For KScHf2O6 (Amm2), the pressure giving a density of 6.58 g/cm³, within 0.02 g/cm³, is located through PET-MAD-S 1.6 calculations in UPET 0.3.1. Permitted settings for the runs are 0, 2.5, 5, 7.5 and 10 GPa. Intermediate values are not available.

Run 1 is at 5 GPa: 6.69 g/cm³. Pressure raises the density. As the value is too high, 0 GPa is the next setting to try. It gives 6.47 g/cm³. A straight-line estimate gives about 2.5 GPa. The nearest setting, 2.5 GPa, yields 6.58 g/cm³. That meets the target within the tolerance. The search stops here after three runs.